Searching crystals that contain niobium for a target density

Below, 13 crystals that contain niobium are examined one at a time until one has a density within 0.30 g/cm³ of 11.49 g/cm³. Each density is calculated with LDA in SIESTA 5.4.2.

Before the search, we already know the mean atomic mass of each candidate, as listed below.

| candidate | structure | mean atomic mass (u) |
|---|---|---|
| Cs2NbSbO6 | Fm-3m | 58 |
| NbV3SiC3 | Immm | 39 |
| ZrTaNbN3 | C2/m | 68 |
| Nb4SiCN2 | C2/m | 55 |
| LiNbO3 | C2/m | 30 |
| KNbO3 | Amm2 | 36 |
| Nb2O5 | I4/mmm | 38 |
| TaNb3S8 | P2/m | 60 |
| Ta3NbO10 | Cm | 57 |
| Ta2Nb3C5 | R-3m | 70 |
| Nb3W | P2/m | 116 |
| TiNbIr2O8 | Imm2 | 54 |
| ZrNbC2 | R-3m | 52 |

The choice is guided by what earlier results show for crystals that contain niobium: where the mean atomic mass is higher, the density is mostly higher as well.

1. Starting with ZrNbC2, we obtain 7.40 g/cm³.
2. Since the value falls short of the target, Ta2Nb3C5 was taken next because of its higher mean atomic mass of 70 u. The result is 10.73 g/cm³.
3. Too low. Moving to a higher mean atomic mass, the search takes Nb3W, at 116 u, which returns 11.52 g/cm³.

The search therefore ends with this crystal.